# Finding the biaxial strain in the (001) plane that gives In3AsP2 (Pmm2) a chosen in-plane stress

At which biaxial strain in the (001) plane does In3AsP2 (Pmm2) have an in-plane stress of -1.73 GPa, within 0.20 GPa? Calculations with PBEsol in VASP provide the answer. We cannot choose the setting freely, because runs are possible only at -2, -1, +1 and +2 %.

A first calculation at +2 % yields 1.56 GPa. Our current result is too high. We know from physics that more stretching needs more tensile stress. This points to -1 % as the next setting, and the calculation gives -0.86 GPa.

From a straight line through the two latest points, the target should lie near -2.1 %. The closest setting available, -2 %, yields -1.78 GPa. The result therefore meets the target of -1.73 GPa within the tolerance, and we end the search.